Matching a wanted density within crystals of space group Imm2

The goal is a crystal with a density of 2.6 g/cm³. A deviation of up to 0.3 g/cm³ is accepted. There are 14 crystals of space group Imm2 to choose from. We calculate them one by one with PET-OMat-S in UPET. The known mean atomic mass of the candidates is as follows.

| candidate | mean atomic mass (u) |
|---|---|
| Mg2SiH2O5 | 15.9 |
| Sn2SeS3 | 68.8 |
| ZnCd4Se2S3 | 76.9 |
| ScInTeS2 | 70.3 |
| Si4GeSn | 50.6 |
| VNiAg | 72.5 |
| Ta3CN2 | 97.1 |
| Cd4HgS5 | 81.1 |
| AlSb2P3 | 60.6 |
| MnFeCo2 | 57.2 |
| YZnCu | 72.6 |
| Mn2HgTe3 | 115.5 |
| GePb5C4 | 115.7 |
| Al3P2N | 26.2 |

Earlier work on crystals of space group Imm2 shows a trend. A higher mean atomic mass mostly comes with a higher density. The next candidate is chosen with this in mind.

The search begins with YZnCu, which gives a density of 6.4 g/cm³.

Too high. The next candidate should have a lower mean atomic mass. Al3P2N, at 26.2 u, gives 2.6 g/cm³.

The crystal matches the target within the tolerance. The search ends.